The aim is to find the biaxial strain in the (001) plane at which BaYFeCuO5 (P4mm) has a strain normal to the plane of -2.305 %, to within 0.300 %. Calculations use PBEsol in VASP. Only the settings -2.4, -1.2, +1.2 and +2.4 % can be used.

First run: -1.2 %, giving 1.515 %.

The value so far is too high. Since a crystal that is stretched in a plane usually gets thinner across it, the next setting is +2.4 %. It gives -2.349 %. This lies within the tolerance. The search stops here, after two runs.